The aim is to find the share of Ag replaced by K at which AgCl (rock salt) has a Debye temperature of 232 K within 4 K, using PET-OMAD-S calculations in UPET 0.3.1. Runs are available only at 0, 25, 75 and 100 %.

At 75 %, the starting point, the result is 221 K. This is too low, and one run does not show which way to go, so a second run is made at 25 %. It gives 179 K. The direction was wrong. A run at 100 %, on the opposite side, gives 233 K. The result matches the target of 232 K within the tolerance, so the search stops after three runs.